Our aim was to identify, among 11 films that contain calcium, a crystal with a surface energy of 0.90 J/m² to within 0.02 J/m². Each candidate's surface energy was calculated in turn with PET-OMat-S in UPET 0.3.1. For each of the candidates, the mean nearest-neighbour distance is available from previous calculations, as shown below.

| candidate | crystal structure | film | mean nearest-neighbour distance (Å) |
|---|---|---|---|
| CaC2(010) | C2/c | 6.1 Å | 1.6703 |
| Ca2Au2Pb(100) | P4/mbm | 7.9 Å | 3.0223 |
| CaCdPb(10-10) | P-62m | 20.0 Å | 3.1272 |
| Ca2AuN(010) | Cmcm | 9.7 Å | 2.5192 |
| CaGa3Si(100) | I4mm | 4.5 Å | 2.6955 |
| CsRb4Ca2As3(100) | I4/mmm | 5.5 Å | 3.2864 |
| SrCa(101) | P4/mmm | 13.4 Å | 3.9792 |
| CaSi(100) | Cmcm | 4.5 Å | 2.6527 |
| CaSiGe(11-20) | R3m | 9.7 Å | 2.6099 |
| CaCoNiP2(100) | I-4m2 | 7.7 Å | 2.3026 |
| CaSb2(010) | P2_1/m | 6.4 Å | 3.0764 |

The selection was guided by the trend seen earlier for films that contain calcium, in which a larger mean nearest-neighbour distance mostly comes with a lower surface energy.

The first candidate was Ca2Au2Pb(100), whose surface energy came out as 0.69 J/m².

As that fell short of the target, CaSiGe(11-20) followed, a crystal with a smaller mean nearest-neighbour distance (2.6099 Å), and it gave 0.86 J/m².

A linear estimate from the latest two points places the target at a mean nearest-neighbour distance of about 2.5129 Å, and Ca2AuN(010), whose mean nearest-neighbour distance of 2.5192 Å is closest among those left, gave 0.52 J/m².

Against our expectation, Ca2AuN(010) took us further from the target, which shows that the mean nearest-neighbour distance is not the only factor involved. The search went on nonetheless. As that fell short of the target, CaC2(010) followed, a crystal with a smaller mean nearest-neighbour distance (1.6703 Å), and it gave 0.89 J/m².

The search therefore stopped with this crystal as the one being looked for.